### Search over pressure for the target lattice parameter a of In7Au4Sb (Amm2)

At which pressure does the lattice parameter a of In7Au4Sb (Amm2) reach 4.5713 Å, within 0.0030 Å? We answer this with LDA calculations in SIESTA. For this question, the workflow performs runs at 0, 1, 2, 3 and 4 GPa and at no intermediate setting.

We start at 0 GPa and obtain 4.6025 Å. The current result is too high, and pressure usually shortens the lattice parameters. The next run therefore uses 1 GPa and yields 4.5857 Å. From a linear estimate on the last two points, the target lies at about 1.9 GPa. The run at the nearest setting, 2 GPa, gives 4.5697 Å. This value falls within the tolerance, and the search concludes.